We seek, among 10 sheets that contain hafnium, a crystal whose ionisation energy is 6.099 eV, to within 0.060 eV. Candidates are calculated one after another with PBE in VASP. Earlier calculations give the mean nearest-neighbour distance of every candidate. These values are collected in the following table.

| candidate | mean nearest-neighbour distance (Å) |
|---|---|
| HfSnSe2S2 | 2.59 |
| HfSe2 | 2.68 |
| ZrHfTe2Se2 | 2.76 |
| ZrHf2TeSe4S | 2.66 |
| Hf3TeSe2S3 | 2.61 |
| Zr2HfS6 | 2.56 |
| HfS3 | 2.34 |
| HfBrN | 2.34 |
| ZrHf3Te4Se4 | 2.75 |
| Hf3Se2S4 | 2.57 |

Among sheets that contain hafnium, a larger mean nearest-neighbour distance has in earlier results mostly gone together with a lower ionisation energy. The search draws on this tendency.

The first candidate is ZrHfTe2Se2. Its ionisation energy comes out as 4.880 eV. Since the value is too low, the next candidate should have a smaller mean nearest-neighbour distance. For Zr2HfS6 (2.56 Å), the result is 6.435 eV. A linear estimate gives a mean nearest-neighbour distance of about 2.60 Å for the target. Of the candidates left, Hf3TeSe2S3 lies closest, at 2.61 Å. It gives 5.654 eV. Through the two latest results we draw a straight line, which meets the target near a mean nearest-neighbour distance of 2.58 Å. We take HfSnSe2S2, with 2.59 Å, and obtain 6.269 eV. After four runs, the search has not found the wanted crystal. The results and the guiding rule place its mean nearest-neighbour distance between 2.59 Å and 2.61 Å, with 6.099 eV as the aim. No untried candidate falls in this interval. The nearest value came from HfSnSe2S2, with 6.269 eV.